Locating the biaxial strain in the (001) plane at which WMoN2 (Imm2) reaches a target volume per atom

WMoN2 (Imm2): the biaxial strain in the (001) plane is sought at which the volume per atom equals 10.56 Å³ within 0.02 Å³. Runs use PET-OMat-S in UPET 0.3.1. The available settings are limited to 0, +1.2, +2.4 and +3.6 %.

Starting at 0 %, the calculation gives 10.26 Å³. Current result: too low. Because stretching a crystal usually gives it more volume, the search moves to +1.2 %. Result: 10.41 Å³. The last two runs, joined by a straight line, put the target near +2.4 %. The run at +2.4 %, the closest setting available, gives 10.56 Å³. This is within tolerance. The search ends.